Among 16 crystals that contain germanium, we search for one with a formation energy of −0.3562 eV/atom, within 0.0800 eV/atom, calculating each candidate in turn with PBEsol in GPAW 26.7.0. The table below shows the volume per atom of every candidate, taken from earlier calculations.

| candidate | volume per atom (Å³) |
|---|---|
| VW2Si3Ge3 (Cm) | 13.95 |
| Si2GeN4 (P2_1/m) | 11.20 |
| GeC3O8 (C2) | 8.85 |
| GeSnSe2 (Cmc2_1) | 24.39 |
| LaIr3SiGe (P6/mmm) | 17.00 |
| RbLiGe2 (Imm2) | 39.12 |
| SiGe2SnO8 (Pmmm) | 9.75 |
| SiGeSn2Se4S4 (C2) | 26.72 |
| RhGe (P2_13) | 14.39 |
| CoNi2PtSi2Ge2 (Pm) | 13.19 |
| WMo2Si5Ge (Cm) | 13.59 |
| YAlGe (Cmcm) | 19.84 |
| Si3GeC4 (P3m1) | 10.80 |
| Si5GeSnC3 (Cm) | 14.76 |
| ZrGeSn2O8 (Pm) | 11.60 |
| Si3Ge9Sn4 (P3m1) | 25.06 |

For crystals that contain germanium, earlier results link the two properties: where the volume per atom is larger, the formation energy is mostly higher too. That pattern steers the search.

We begin with LaIr3SiGe, which gives −0.8073 eV/atom. Too low. We turn to GeSnSe2, whose volume per atom is larger at 24.39 Å³, and obtain −0.3215 eV/atom. This crystal fits the target, and the search finishes after two runs.